To find the strain along [001] under uniaxial stress at which the Fermi velocity of PdIr2 (I4/mmm) comes to 3.947 ×10⁵ m/s within 0.010 ×10⁵ m/s, we ran PBEsol calculations in FLEUR MaX-R8.1. The structures used here had been relaxed beforehand with PBE. Runs were only possible at -3, -2, -1 and 0 %.

A first run was made at 0 % and gave 3.866 ×10⁵ m/s. After the first run at the end of the range gave too low a value, the only settings left were on one side of it. We ran -2 % next. The result was 4.036 ×10⁵ m/s. Drawing a straight line through the last two results put the target near -1.0 %. The closest setting we could use was -1 %. It gave 3.948 ×10⁵ m/s. This was close enough to 3.947 ×10⁵ m/s, which ended the search after three runs.

The table below lists every run in the order it was carried out.

```
strain (%)  mean Fermi velocity (×10⁵ m/s)
0                                    3.866
-2                                   4.036
-1                                   3.948
```